The runs below search 10 crystals that contain germanium for one whose minimum direct gap is 2.5 eV, allowing 0.2 eV either way. Each run covers one candidate and uses PBE0 in VASP 6.6.1. The crystal structures had been relaxed with r2SCAN before these calculations were made. Below, the candidates are listed with their mean atomic mass, which did not need to be calculated for the search.

| candidate | mean atomic mass (u) |
|---|---|
| GeSnO4 (P312) | 43 |
| CdAg2GeS4 (Pmn2_1) | 66 |
| SiGeO4 (P312) | 27 |
| Si2GePbO8 (P3m1) | 39 |
| Si3GeO8 (C2/m) | 24 |
| SiGe (zinc blende) | 50 |
| Ge8Te3Se2S3 (C2/m) | 76 |
| Mg2Ge (antifluorite) | 40 |
| Y4HfGe3O14 (R-3m) | 44 |
| HfGeO4 (P312) | 53 |

Among crystals that contain germanium, earlier results suggest that the minimum direct gap mostly falls as the mean atomic mass rises. The search uses this to choose the next candidate.

First, Si2GePbO8 is calculated. Its minimum direct gap is 3.4 eV.

To bring the result down, the search picks a crystal with a higher mean atomic mass: Y4HfGe3O14 (44 u). It gives 6.1 eV.

Y4HfGe3O14 did not follow the rule of thumb: its result lies further from the target. The mean atomic mass is therefore not all that matters. The search goes on. To bring the result down, the search picks a crystal with a higher mean atomic mass: CdAg2GeS4 (66 u). It gives 2.5 eV.

The search stops here, since this crystal is the one that was looked for.